## Finding the pressure at which Ta3AgW4 (Pm) reaches a target volume per atom

For Ta3AgW4 (Pm), the pressure giving a volume per atom of 16.05 Å³ within 0.05 Å³ is located with PBE calculations in VASP. Computations were restricted to 0, 5, 10 and 15 GPa.

A first run at 0 GPa gives 17.01 Å³.
The current value is too high, and pressure lowers the volume per atom. Accordingly, 5 GPa is tried next and yields 16.66 Å³.
From a straight line through the last two results, the target lies at about 13.7 GPa. We run at 15 GPa, the nearest setting available, and obtain 16.06 Å³.
This meets the target within tolerance, which ends the search.

All runs described above are listed below in the order in which they were performed.

| pressure (GPa) | volume per atom (Å³) |
|---|---|
| 0 | 17.01 |
| 5 | 16.66 |
| 15 | 16.06 |